The task is to find, among 11 films with (010) faces, a crystal whose ionisation energy is 5.15 eV within 0.10 eV. Each candidate is computed in turn with PBE in VASP 6.6.1. Before starting, we collect the band gap of each candidate from earlier calculations in a table.

<table>
<tr><th>candidate</th><th>crystal structure</th><th>film</th><th>band gap (eV)</th></tr>
<tr><td>Y2Sc3N5(010)</td><td>Immm</td><td>7.0 Å</td><td>0.2</td></tr>
<tr><td>Al4SbAsP2(010)</td><td>Cm</td><td>10.1 Å</td><td>0.7</td></tr>
<tr><td>HfO2(010)</td><td>Pca2_1</td><td>15.2 Å</td><td>3.6</td></tr>
<tr><td>ZnBe3TeSe2S(010)</td><td>Cm</td><td>7.6 Å</td><td>1.9</td></tr>
<tr><td>Al2GaP3(010)</td><td>Cc</td><td>11.7 Å</td><td>1.2</td></tr>
<tr><td>Sc3AlN4(010)</td><td>C2/m</td><td>4.7 Å</td><td>0.5</td></tr>
<tr><td>ScAlN2(010)</td><td>Cm</td><td>10.1 Å</td><td>2.5</td></tr>
<tr><td>AlBN2(010)</td><td>Cm</td><td>6.7 Å</td><td>1.9</td></tr>
<tr><td>TiSnO4(010)</td><td>Cmmm</td><td>6.7 Å</td><td>2.2</td></tr>
<tr><td>SnSiO4(010)</td><td>Cmmm</td><td>16.3 Å</td><td>1.3</td></tr>
<tr><td>Cd2HgTe2Se(010)</td><td>Imm2</td><td>6.9 Å</td><td>1.0</td></tr>
</table>

Earlier results for films with (010) faces show that those with a larger band gap mostly have a higher ionisation energy. This guides the choice of the next candidate.

A first calculation on Al2GaP3(010) returns 5.61 eV. To bring the result down, the search picks a crystal with a smaller band gap: Cd2HgTe2Se(010) (1.0 eV). It gives 5.22 eV. This is the crystal we were looking for, so the search ends.